The aim is to identify, among 13 crystals of space group P1 that contain nitrogen, one with a Debye temperature of 389.4 K (within 20.0 K), calculating candidates one after another with MACE-MPA-0 in MACE 0.3.16.

Each candidate's mean atomic mass, known before the search, is shown below.

\begin{tabular}{lr}
\hline
candidate & mean atomic mass (u) \\
\hline
Ti3GeN4O2 & 30.43 \\
Zn4SiGe3N8 & 38.72 \\
YSc2AlN4 & 32.73 \\
Sc2AlIn3N6 & 45.45 \\
ScAl6Ga4InN12 & 32.03 \\
ScAlB2N4 & 18.70 \\
Ga5SbAs2N2 & 64.82 \\
Mg3ZnSi4N8 & 22.67 \\
Ta3NbV2N3 & 86.63 \\
SiGe3Sn4N8 & 52.05 \\
Y4Sc2AlInN8 & 43.71 \\
Ta5NbC2N & 115.08 \\
GaIn5As4N2 & 80.96 \\
\hline
\end{tabular}

The choice of candidates was guided by earlier results for crystals of space group P1 that contain nitrogen, in which those with a higher mean atomic mass mostly show a lower Debye temperature.

The search opens with Ta3NbV2N3, whose Debye temperature comes out at 423.2 K. The value lies above the target. The search therefore moves to Ta5NbC2N, whose mean atomic mass of 115.08 u is higher, and obtains 385.0 K. The search thus ends with this crystal, which meets the target within the tolerance.